For Ni2AsP (C2/m), the goal is a volume per atom of 12.578 Å³ within 0.030 Å³, and PBEsol calculations in SIESTA are used to find the pressure that achieves it. Because the runs could be performed only at 0, 2, 4, 6 and 8 GPa, the search for the wanted value is restricted to these settings.

The search opens with a run at 2 GPa, which gives 12.996 Å³. The value so far was too high. Because pressure lowers the volume per atom, the next run used 6 GPa, which gave 12.720 Å³.

A straight line through the last two runs reaches the target at about 8.1 GPa. The nearest available setting is 8 GPa, which gives 12.590 Å³. This meets the target of 12.578 Å³ within the tolerance, and the search stops.

Each run described in this section appears in the table below, arranged in the order in which it was made.

\begin{tabular}{lr}
\hline
pressure (GPa) & volume per atom (Å³) \\
\hline
2 & 12.996 \\
6 & 12.720 \\
8 & 12.590 \\
\hline
\end{tabular}